Which of 12 crystals of space group Cmmm that contain oxygen has a mean nearest-neighbour distance of 1.9136 Å, within 0.0200 Å? To answer this, the mean nearest-neighbour distance is computed with PBEsol, using VASP, for one candidate at a time. The mean atomic mass of each candidate is already known and is listed in the table below.

| candidate | mean atomic mass (u) |
|---|---|
| WMoO4 | 57 |
| ZrRu2Pb3O9 | 71 |
| CoCuO4 | 31 |
| Ca3Ti2SnO9 | 32 |
| TiGe2SnO8 | 37 |
| SiGe3O8 | 31 |
| WSi3O8 | 33 |
| NbW3O8 | 64 |
| Ba2SrHf3O9 | 69 |
| Pt2PbO3 | 108 |
| TaIrO4 | 73 |
| Sc4TeSeO4 | 45 |

The choice is guided by earlier results for crystals of space group Cmmm that contain oxygen, in which a higher mean atomic mass was mostly accompanied by a larger mean nearest-neighbour distance.

1. The calculation for Sc4TeSeO4, the first candidate, gives 2.2953 Å.
2. Since the result is above the target, a crystal with a lower mean atomic mass is chosen next. This is CoCuO4, whose mean atomic mass is 31 u, and its result is 1.8310 Å.
3. A straight line fitted to the previous two results reaches the target at a mean atomic mass of about 33 u. Of those not yet calculated, WSi3O8 (33 u) comes nearest and yields 1.8115 Å.
4. The result for WSi3O8 moved away from the target, against the rule of thumb, so the mean atomic mass is not the only factor that matters. The search continues. Because the last result is too low, the search moves to a crystal with a higher mean atomic mass, namely TiGe2SnO8 (37 u). The result is 1.9219 Å.

This crystal meets the target of 1.9136 Å within the tolerance, and the search ends after four runs.